Mean nearest-neighbour distance of GeSn2Te3 (P-3m1) as a function of shear strain between [1-100] and [11-20]

At which shear strain between [1-100] and [11-20] does the mean nearest-neighbour distance of GeSn2Te3 (P-3m1) reach 3.08 Å, within 0.01 Å? This is determined by calculations with CHGNet 0.3.0 in the chgnet package. No settings other than 0, +1.8, +3.6 and +5.4 % were considered in the calculations.

A first run is made at +1.8 %. It gives 3.10 Å.

The value is too high. Since one run does not show which way to go, a second run is made at +5.4 %. It gives 3.06 Å.

The target is estimated at about +3.6 % by a straight line through the two latest runs. The nearest setting that can be used is +3.6 %, and it gives 3.08 Å.

The deviation from the target is within the tolerance. The search was therefore closed.